Adjusting biaxial strain in the (100) plane to reach a specified density in Ni2PdRuGe4 (Pm)

At which biaxial strain in the (100) plane does the density of Ni2PdRuGe4 (Pm) reach 8.447 g/cm³, within 0.009 g/cm³? Calculations with PBE in VASP 6.6.1 are used to find it. Only the settings 0, +0.75, +1.5 and +2.25 % are available for runs.

Starting at 0 % gives 8.613 g/cm³.

The search moves to +1.5 %, because the value is too high and stretching a crystal usually lowers its density. At +1.5 % the result is 8.502 g/cm³.

From the last two runs, a linear estimate gives roughly +2.24 %. The closest setting that can be used is +2.25 %. It yields 8.442 g/cm³.

This matches the target within tolerance. Three runs in total.